### Matching a prescribed effective electron mass within crystals that contain phosphorus

Calculations with r2SCAN+D3(BJ) in VASP, carried out for one candidate at a time, are used to find which of 13 crystals that contain phosphorus has an effective electron mass of 0.73 mₑ within 0.04 mₑ. Each candidate's band gap has been determined in earlier calculations. The values are as follows.

| candidate | structure | band gap (eV) |
|---|---|---|
| AlB4P2N3 | Cm | 1.057 |
| Ba2AuP | Heusler | 0.899 |
| Al3PN2 | Amm2 | 1.099 |
| Al8Sb4AsP3 | I-4m2 | 0.956 |
| Al2AsP | R3m | 1.695 |
| PH2C8OF3 | P-1 | 1.550 |
| Al4Sb2AsP | P-42m | 0.984 |
| Bi4P2Se3 | P-3m1 | 0.510 |
| Al4AsP3 | R3m | 1.637 |
| AsPO4 | Pnma | 5.422 |
| Sr2AuP | Heusler | 0.815 |
| AsPTe3 | C2/m | 0.344 |
| AgSbP2Se6 | C2 | 1.259 |

The choice of candidates rests on a trend seen in earlier results for crystals that contain phosphorus, where a larger band gap mostly comes with a larger effective electron mass.

Al3PN2 is taken first and gives 0.26 mₑ.

A result below the target calls for a crystal with a larger band gap. The next candidate, Al2AsP (1.695 eV), gives 0.32 mₑ.

Since the result is too low, AsPO4 is chosen next for its larger band gap (5.422 eV). Its calculation yields 1.18 mₑ.

The search ended without a match. The results so far and the rule that guided the search place the wanted crystal at a band gap between 1.695 eV and 5.422 eV, but none of the untried candidates lies in that range. The closest result was that of Al2AsP, at 0.32 mₑ.